**Adjusting biaxial strain in the (001) plane to reach a target minimum direct gap for Ga2CdSe4 (I-4)**

This section describes a search for the biaxial strain in the (001) plane at which the calculated minimum direct gap of Ga2CdSe4 (I-4) equals 1.686 eV within 0.010 eV. All runs used r2SCAN as implemented in VASP. Runs are available at 0, +1.5, +3 and +4.5 % and at no other settings.

A calculation at 0 % gives a value of 1.934 eV. Since the first run was made at an extreme setting and the value obtained was too high, the remaining settings all lie on one side. Of these, +3 % is the next, and it gives 1.812 eV. This moves towards the target but does not reach it. Continuing in the same direction to +4.5 % yields 1.690 eV. This lies within the tolerance, and the search ends here.